# Finding the share of Br replaced by Cl at which Cs2SnPbBr6 (P4/mmm) reaches a wanted formation energy

We look for the share of Br replaced by Cl at which Cs2SnPbBr6 (P4/mmm) has a formation energy of -1.3982 eV/atom (to within 0.0070 eV/atom), using PBEsol in VASP. Runs can be performed at 0, 16.7, 50, 83.3 and 100 %, but not at any intermediate setting.

A first run at 83.3 % gives -1.4861 eV/atom.

Too low so far. To see which way to move, we add a run at 100 %, giving -1.5102 eV/atom.

A linear estimate from the last two results points to about 22 %, so we run at 16.7 % and obtain -1.3976 eV/atom.

The result falls within the tolerance, and no further runs are needed.